Which of 10 films that contain phosphorus had an ionisation energy of 5.60 eV, within 0.04 eV? The ionisation energy was calculated for one candidate at a time with rSCAN in VASP. Before these calculations, the crystal structures had been relaxed with PBE.

Below are the candidates together with their band gap, as found in earlier calculations.

<table>
<tr><th>candidate</th><th>crystal structure</th><th>film</th><th>band gap (eV)</th></tr>
<tr><td>Al2AsP(11-20)</td><td>R3m</td><td>9.9 Å</td><td>1.192</td></tr>
<tr><td>AlGaPN(11-20)</td><td>P3m1</td><td>10.6 Å</td><td>0.670</td></tr>
<tr><td>GaP(0001)</td><td>R-3m</td><td>6.4 Å</td><td>2.024</td></tr>
<tr><td>AlP(11-20)</td><td>wurtzite</td><td>7.8 Å</td><td>2.240</td></tr>
<tr><td>Al5As3P2(11-20)</td><td>R3m</td><td>8.0 Å</td><td>1.543</td></tr>
<tr><td>Na5SrCaP3(100)</td><td>I-4m2</td><td>9.9 Å</td><td>0.234</td></tr>
<tr><td>Al2InAs2P(100)</td><td>Imm2</td><td>6.1 Å</td><td>0.680</td></tr>
<tr><td>AlGa2P2N(010)</td><td>Cm</td><td>7.3 Å</td><td>2.043</td></tr>
<tr><td>Al5As2P3(11-20)</td><td>R3m</td><td>7.9 Å</td><td>1.588</td></tr>
<tr><td>Al3PN2(110)</td><td>Cmc2_1</td><td>15.1 Å</td><td>2.820</td></tr>
</table>

This rule held for films that contain phosphorus in earlier results: those with a larger band gap mostly had a higher ionisation energy. It shaped the order of the search.

AlP(11-20) was calculated first. Its ionisation energy came to 6.19 eV. With the result too high, the next pick was Al5As2P3(11-20), whose band gap was smaller at 1.588 eV. It gave 5.91 eV. A linear estimate from the last two results pointed to a band gap of roughly 0.866 eV. The closest candidate left was Al2InAs2P(100) (0.680 eV), which gave 5.59 eV. With that result, the search had found its crystal after three runs.